The pressure at which the band gap of ScGe3H3O6 (R3m) reaches 1.86 eV, within 0.01 eV, is sought here by calculations with BLYP in SIESTA 5.4.2. The crystal structures had previously been relaxed with r2SCAN. The settings considered here are restricted to 0, 1.5, 3 and 6 GPa.

Starting at 0 GPa, the calculation gives 2.03 eV. Since the result at the outermost setting already exceeded the target, only settings on one side were left. The calculation was then repeated with 1.5 GPa, which gave 1.93 eV. From a straight line through the two most recent results, the target is expected at about 2.5 GPa. The run is made at 3 GPa, the nearest available setting, and gives 1.86 eV. The result is therefore sufficiently close to the target of 1.86 eV, and no further runs were needed.